The aim is to locate the biaxial strain in the (10-10) plane for which the band gap of AlN (wurtzite) comes to 5.957 eV within 0.010 eV, using B3LYP in VASP. The geometries used here come from an earlier relaxation with PBE. We can run the calculation at -1, -0.5, 0, +0.5 and +1 % and at no other setting.

The first run, at 0 %, gives 6.011 eV.

The result lies above the target, and a second run at +0.5 % is needed to see which way the value moves. It comes out at 5.962 eV. The result is within the tolerance, which ends the search after two runs.